Which of 9 crystals that contain gallium has a band gap of 1.219 eV, to within 0.080 eV? To find out, the band gap is calculated for one candidate at a time with PBE in Quantum ESPRESSO. The volume per atom of every candidate is known from earlier calculations and is listed here.

```json
[
  {"candidate": "Sc2AlGa3In2O12 (R3)", "volume per atom (Å³)": 11.00},
  {"candidate": "GaSb (zinc blende)", "volume per atom (Å³)": 29.89},
  {"candidate": "GaSbP2 (P3m1)", "volume per atom (Å³)": 27.07},
  {"candidate": "AlGa3P4 (P-4m2)", "volume per atom (Å³)": 20.86},
  {"candidate": "GaAgSe2 (I-42d)", "volume per atom (Å³)": 25.76},
  {"candidate": "Al3GaAs2P2 (Fmm2)", "volume per atom (Å³)": 22.19},
  {"candidate": "Sc2AlGaN4 (C2/m)", "volume per atom (Å³)": 10.30},
  {"candidate": "AlGaCu2O4 (P-6m2)", "volume per atom (Å³)": 10.80},
  {"candidate": "Al2GaN3 (P-3m1)", "volume per atom (Å³)": 8.88}
]
```

Previous results for crystals that contain gallium suggest a useful rule: where the volume per atom is larger, the band gap is mostly smaller. The search makes use of this.

The first candidate is AlGaCu2O4, with a band gap of 1.104 eV. Too low, so we turn to a smaller volume per atom, choosing Sc2AlGaN4 (10.30 Å³), which gives 1.184 eV. With that result, the search has found its crystal, after two runs.